Runs with LDA in CP2K are to find the strain along [0001] under uniaxial stress at which the uniaxial stress of Al3AsPN (P3m1) is -2.19 GPa, within 0.40 GPa. The settings are limited to -2.4, -1.2, +1.2 and +2.4 %.

Run 1, at +1.2 %, gives 2.22 GPa. Because more stretching needs more tensile stress and the current value is too high, -2.4 % is tried next. It gives -4.75 GPa.

A straight line through the last two runs reaches the target near -1.1 %. The nearest available setting is -1.2 %, which gives -2.38 GPa. This lies within tolerance. No further runs are needed.